Among 11 crystals of three elements, I searched for an effective hole mass of 0.442 mₑ within 0.060 mₑ, running r2SCAN in the unnamed plane-wave code for one candidate at a time.

For reference, here is the band gap of every candidate, taken from earlier calculations:

```
candidate     structure  band gap (eV)
Zn3HgSe4             Cm           0.97
AlIn2N3            C2/m           1.18
YSc4N5             Immm           0.36
MgSnO3              R-3           3.54
LiAlO2             R-3m           7.47
AlGaTe5             I-4           1.52
Ga2In3N5           Imm2           0.45
HfRhP      half-Heusler           1.25
Si7GeSn2             Cm           0.47
TaIrGe     half-Heusler           1.17
Mg6ZnO7            R-3m           4.32
```

Earlier results for crystals of three elements show that those with a larger band gap mostly have a larger effective hole mass. That guides the choice here.

1. MgSnO3 first: 1.849 mₑ.
2. Too high, so next a crystal with a smaller band gap: YSc4N5 (0.36 eV), which gives 0.360 mₑ.
3. From a straight-line estimate the target should lie at a band gap of about 0.54 eV. Next is Si7GeSn2 (0.47 eV), giving 0.173 mₑ.
4. Si7GeSn2 goes the wrong way relative to the trend. Band gap alone does not decide the outcome. Since the value is too low, a larger band gap is needed. HfRhP, with 1.25 eV, gives 0.292 mₑ.
5. Linear estimate from the last two points: band gap about 2.23 eV. Nearest candidate left: AlGaTe5 at 1.52 eV. Result: 0.460 mₑ.

This crystal meets the target within the tolerance. Total: five runs.